rev-vdW-DF2 calculations in VASP are used to find at which biaxial strain in the (0001) plane the mean nearest-neighbour distance of TiTe2 (CdI2 type) equals 2.7598 Å, within 0.0010 Å. Calculations can be carried out only at the following settings: -2.4, -1.6, -0.8 and 0 %.

The first run, at -1.6 %, gives 2.7566 Å.

So far the result is too low, and stretching a crystal usually moves its atoms apart. This points to -0.8 % as the next setting, which yields 2.7617 Å.

Results for the neighbouring settings -1.6 % and -0.8 % lie on either side of the target of 2.7598 Å, and both miss the tolerance. Closest is -0.8 %, which gives 2.7617 Å. A linear estimate between the two puts the target at about -1.10 %.